A target formation energy among crystals that contain zirconium

This part records a search among 12 crystals that contain zirconium for a formation energy of -3.172 eV/atom, within 0.100 eV/atom. Each candidate was calculated on its own with PBE in Quantum ESPRESSO. From earlier calculations I already have the mean nearest-neighbour distance of every candidate. They are listed here:

| candidate | mean nearest-neighbour distance (Å) |
|---|---|
| ZrHfO4 (P2_1) | 2.09 |
| ZrSi4GeN8 (Pm) | 1.77 |
| Zr4HfSe10 (R-3m) | 2.80 |
| Zr2BC (R-3m) | 2.38 |
| ZrHfTaN3 (P2_1/m) | 2.23 |
| Sr2ZrTiO6 (P4/mmm) | 2.16 |
| Zr2HfAl (Heusler) | 3.00 |
| CaZrBi2 (R-3m) | 3.07 |
| Sr4Zr3TiO12 (Im-3m) | 2.21 |
| Zr4HfC2N3 (R-3m) | 2.30 |
| Zr2CS (P6_3/mmc) | 2.42 |
| ZrSi2N4 (P2_1/m) | 1.79 |

The choice of candidates follows earlier results for crystals that contain zirconium: there, those whose mean nearest-neighbour distance is larger mostly have a formation energy that is higher as well.

For the first candidate, CaZrBi2, I obtained -0.558 eV/atom. To bring the value down, I turned to a crystal with a smaller mean nearest-neighbour distance. That was ZrHfO4, at 2.09 Å, which gave -3.424 eV/atom. From a linear estimate through the last two results, the target lies near a mean nearest-neighbour distance of 2.18 Å. The closest remaining candidate is Sr2ZrTiO6, at 2.16 Å. It gave -3.179 eV/atom. Since this result is within the tolerance, I stopped here. This is the crystal the search was for.